The aim is to find which of 10 crystals that contain tellurium has an effective electron mass of 0.314 mₑ, to within 0.010 mₑ. The effective electron mass is calculated with PBE+D4 in CP2K, one candidate at a time.

Earlier calculations provide the minimum direct gap of every candidate, as listed in the following table.

| candidate | structure | minimum direct gap (eV) |
|---|---|---|
| CdTe | wurtzite | 0.725 |
| ZnCdTeSe | Pmm2 | 0.593 |
| Zn3CdHgTe5 | Cm | 0.526 |
| Na4SrTe2F2 | P4/mmm | 0.729 |
| Sb4TeSeS2I4 | Pm | 1.067 |
| Ga4TeSeS2 | R3m | 0.311 |
| ZnCd3Te2Se2 | Pm | 0.388 |
| Al4TeSeS2 | R3m | 1.128 |
| MgZn3CdTe5 | R3m | 0.924 |
| Li2Te | antifluorite | 3.258 |

Previous work on crystals that contain tellurium shows that a larger minimum direct gap usually goes with a larger effective electron mass. Within crystals that contain tellurium, this serves as a guide when choosing which candidate to calculate.

1. Beginning with Al4TeSeS2, the result is 0.411 mₑ.
2. Since the result exceeds the target, ZnCdTeSe is chosen next for its smaller minimum direct gap of 0.593 eV. Its value is 0.066 mₑ.
3. A straight line through the last two results puts the target at a minimum direct gap of about 0.978 eV. Of the candidates left, MgZn3CdTe5 comes closest (0.924 eV), and it gives 0.090 mₑ.
4. The value is too low. A crystal with a larger minimum direct gap is taken next, Sb4TeSeS2I4 (1.067 eV), and gives 0.309 mₑ.

Being within the tolerance, this crystal satisfies the search, and no further candidates are examined.